## A search among films with (110) faces for a given electron affinity

The target is an electron affinity of 2.98 eV, within 0.10 eV, among 11 films with (110) faces. We evaluate the candidates singly with PBE in Quantum ESPRESSO 7.5.

The following table collects the band gap of the candidates, taken from earlier calculations.

| candidate | crystal structure | film | band gap (eV) |
|---|---|---|---|
| CsRbClF(110) | P4mm | 9.5 Å | 4.47 |
| Al2Ga2PN3(110) | Fmm2 | 7.2 Å | 0.51 |
| LiCuO(110) | I4/mmm | 18.1 Å | 1.54 |
| SnC(110) | zinc blende | 10.8 Å, H-capped | 1.55 |
| LiAgF2(110) | I-42d | 5.5 Å | 2.36 |
| SnPbO2(110) | Imma | 5.9 Å | 1.22 |
| TlBi(110) | zinc blende | 5.0 Å | 0.38 |
| LiZnN(110) | – | 10 Å, Li at the surface | 0.54 |
| BaCl2(110) | fluorite | 15.5 Å | 4.78 |
| InP(110) | – | 8 Å, P at the surface | 1.21 |
| KI(110) | CsCl type | 12.3 Å | 3.04 |

Earlier work on films with (110) faces shows the electron affinity mostly falling as the band gap rises, so candidates with a larger band gap are expected to have a smaller electron affinity.

Our first calculation, on TlBi(110), returns 3.88 eV. Since the value lies above the target, we choose a larger band gap and calculate SnC(110) (1.55 eV), which gives 2.98 eV. It is the crystal the search is after, so no further candidate is checked.